Choosing the strain along [111] under uniaxial stress that gives Si3As4 (P-43m) a wanted minimum direct gap

We look for the strain along [111] under uniaxial stress at which Si3As4 (P-43m) has a minimum direct gap of 1.51 eV. A deviation of up to 0.03 eV is accepted. The calculations use PBE0 in PySCF. The crystal structures had been relaxed beforehand with a different method, r2SCAN. The only settings that can be computed are -4.5, -3, -1.5 and 0 %.

The first run is at -1.5 %. It gives 1.59 eV. This value is too high. One run does not show which way to go. A second run is therefore made at -3 %. It gives 1.45 eV. Between -3 % and -1.5 % the result passes the target of 1.51 eV. Neither of these neighbouring settings lands within the tolerance. There is no further setting between them. The closest is -3 %, giving 1.45 eV. Linear interpolation places the target at about -2.4 %.